Screening crystals that contain gallium for a prescribed reflectance at 589 nm

Which of 12 crystals that contain gallium has a reflectance at 589 nm of 39.92 %, within 0.80 %? Candidates are calculated one at a time with PBEsol in GPAW.

Earlier calculations provide the band gap for every candidate. The following table collects these values.

| candidate | band gap (eV) |
|---|---|
| AlGaTeSeS (Cc) | 1.8 |
| Li2GaInS4 (I-42m) | 2.0 |
| GaInS2 (I4/mcm) | 0.0 |
| GaAs (wurtzite) | 0.4 |
| GaInSbAs (Pmm2) | 0.0 |
| Ga2InAgS4 (I4/m) | 0.0 |
| AgGaS2 (I4/mcm) | 0.0 |
| Ga2Mo3 (P4/mbm) | 0.0 |
| AlGa3Te2Se2S2 (P1) | 1.7 |
| Al3GaTe2Se2S2 (P1) | 1.7 |
| AlGa2Ag3S6 (P31m) | 0.9 |
| Li8AlGa3Rh4 (P-43m) | 0.0 |

For crystals that contain gallium, earlier results link the band gap to the reflectance at 589 nm. Those with a larger band gap mostly have a lower reflectance at 589 nm. The search makes use of this trend.

For AlGa2Ag3S6, the first candidate, the reflectance at 589 nm is 34.69 %. This result is too low, so the next candidate should have a smaller band gap. It is GaAs, with a band gap of 0.4 eV, and gives 40.22 %. This crystal meets the target within the tolerance. The search is complete.